We sought the biaxial strain in the (100) plane at which the mean nearest-neighbour distance of Sr3SiO (Imma) reached 2.6824 Å to within 0.0010 Å, using r2SCAN calculations in VASP. Only the settings -0.5, 0, +0.5 and +1 % were accessible to the calculations.

The search began at 0 %, with a result of 2.6725 Å.

The result so far was too low. It is known that stretching a crystal usually moves its atoms apart, so +1 % was chosen next and gave 2.6868 Å.

Following a straight line through the previous two runs to about +0.69 %, we ran at the nearest setting, +0.5 %, and obtained 2.6795 Å.

No setting met the tolerance. The target of 2.6824 Å lay between the results for +0.5 % and +1 %, which are neighbouring settings, but neither was close enough. The closest was +0.5 %, at 2.6795 Å, and a straight line between the two results reached the target at about +0.70 %.